Calculations with PBEsol, performed in VASP, are used to determine the biaxial strain in the (001) plane at which NaI (rock salt) attains a band gap of 3.55 eV, within 0.01 eV. Results may be obtained at -1.2, 0, +1.2 and +2.4 %, but not at intermediate or other settings.

Starting at +2.4 %, the calculation gives 3.49 eV. The value from the first run was too low, and that run already used an extreme setting. So the search can only go one way. 0 % comes next and gives 3.60 eV. The straight line through the two most recent points crosses the target at about +1.1 %. A run at +1.2 %, the nearest available setting, gives 3.55 eV. As this is within the tolerance of the target value, no further runs were made. The search required three runs.